At which pressure does the lattice parameter c of InBPN (P3m1) come to 5.68 Å, within 0.01 Å? We answer this with calculations using PBE+D3 in CP2K 2026.2. We restrict the calculations to the settings 0, 4, 8 and 12 GPa, since the setup admits no others.

At 12 GPa, the first calculation yields 5.61 Å. The current value is too low. Since pressure usually shortens the lattice parameters, the search moves to 8 GPa, which gives 5.64 Å. Drawing a straight line through the last two results, we expect the target at about 2.7 GPa. The run at 4 GPa, the nearest setting, yields 5.68 Å. This is close enough to the target of 5.68 Å, and the protocol ends after three runs.